Calculations with PBE in GPAW were used to find the strain along a shortest lattice vector under uniaxial stress that brings the minimum direct gap of ScBiSb2Te4Se2 (single layer) to 0.988 eV within 0.005 eV. The computed settings are restricted to -1.5, 0, +1.5 and +3 %.

The first run, at 0 %, gives 1.033 eV. The value is too high. To determine the direction of change, a second run at +3 % was made, which gives 1.076 eV. The previous change moved the value away from the target. A run on the opposite side, at -1.5 %, gives 0.985 eV. This meets the target within the tolerance, so the search terminates. Interpolation between the runs places exactly 0.988 eV at about -1.41 %.

The runs described above are listed below in the order in which they were performed.

| strain (%) | minimum direct gap (eV) |
|---|---|
| 0 | 1.033 |
| 3 | 1.076 |
| -1.5 | 0.985 |